This search targets a band gap of 0.578 eV, within 0.005 eV, for YGe2SbTe5 (P3m1). The variable is the strain along [0001] under uniaxial stress, and rev-vdW-DF2 calculations in Quantum ESPRESSO 7.5 supply each value. We restrict the runs to 0, +0.8, +1.6 and +2.4 %, and no intermediate settings are computed.

At 0 %, the first calculation yields 0.482 eV. The initial run, at the extreme setting, undershoots. Since nothing lies further out, the search continues inward with +0.8 %, which returns 0.506 eV. We continue in the same direction to +1.6 %, since the last step did not go far enough. It gives 0.545 eV. From the last two runs, a linear estimate gives about +2.28 %. The nearest setting we can use is +2.4 %, which yields 0.578 eV. This meets the target of 0.578 eV within the tolerance, so no further runs are needed.